This section determines the share of Si replaced by Hf at which the lattice parameter c of Si3GeO8 (C2/m) reaches 4.79 Å, within 0.03 Å. The question is answered by calculations with SevenNet-0 in SevenNet. Results can be obtained at 0, 33.3, 66.7 and 100 %, and at no other settings.

An initial calculation at 0 % yields 4.29 Å. Because the initial run employed an extreme setting and its result fell short of the target, the search can continue in one direction only. The setting 66.7 % is taken next and yields 4.65 Å. A straight line fitted to the last two values meets the target at approximately 93 %. The run at 100 %, the setting closest to this estimate, returns 4.79 Å. With this result the target of 4.79 Å is met within the tolerance, and the search is complete.